Goal: find which of 9 films with (110) faces has a surface energy of 0.773 J/m², within 0.080 J/m². The surface energy is calculated for one candidate at a time with PET-OMat-S+D3(BJ) in UPET. Earlier calculations give the mean nearest-neighbour distance of every candidate:

| candidate | crystal structure | film | mean nearest-neighbour distance (Å) |
|---|---|---|---|
| Si2N2O(110) | Cmc2_1 | 14.2 Å | 1.66 |
| CsTlICl(110) | P4mm | 10.3 Å | 3.19 |
| In2AsP(110) | I-42d | 17.2 Å | 2.57 |
| SiO2(110) | rutile | 11.9 Å | 1.73 |
| HfSi2C3(110) | Cmc2_1 | 9.9 Å | 1.89 |
| InAgS2(110) | I-42d | 6.2 Å | 2.44 |
| GaP(110) | zinc blende | 7.8 Å | 2.34 |
| NaI(110) | rock salt | 6.8 Å | 3.14 |
| MgSiN2(110) | I-42d | 6.5 Å | 1.78 |

For films with (110) faces, earlier calculations found a lower surface energy mostly where the mean nearest-neighbour distance is larger. The next candidate is picked on that basis. HfSi2C3(110) is calculated first and gives 2.420 J/m². The value lies above the target. A larger mean nearest-neighbour distance is called for, and NaI(110), at 3.14 Å, gives 0.344 J/m². To raise the result, the next crystal has a smaller mean nearest-neighbour distance: In2AsP(110), at 2.57 Å. Its calculation gives 0.723 J/m². Close enough to 0.773 J/m², so this crystal is the one looked for.